## Finding the biaxial strain in the (110) plane that gives C (diamond) the wanted minimum direct gap

Here the target is a minimum direct gap of 5.3 eV for C (diamond), within 0.1 eV, and the quantity we vary is the biaxial strain in the (110) plane. Calculations are done with r2SCAN in GPAW. Keep in mind that calculations are available only at 0, +1, +2 and +3 %, so the answer has to be one of these settings.

We start at 0 % and obtain 5.9 eV. Result of the first run, at an extreme setting: too high. Settings on one side are therefore excluded, and +2 % is run next. It gives 5.3 eV. This meets the target of 5.3 eV within the tolerance, so no further runs are needed.